We want the thickness of a film with (111) faces at which the density of states near the Fermi level of Ni3Si (Cu3Au type) reaches 1.164 states/eV per atom, within 0.010 states/eV per atom, and we find it with LDA calculations in FLEUR MaX-R8.1. The structures we start from come out of an earlier relaxation with PBE, not with the method used here. The runs are limited to 4, 6.1, 8.1 and 10.1 Å, and nothing in between.

We begin with 8.1 Å, which gives 1.028 states/eV per atom. That lands below the target. To see which way to go, we run a second time at 4 Å and get 1.162 states/eV per atom. That is within the tolerance, so we stop here after two runs.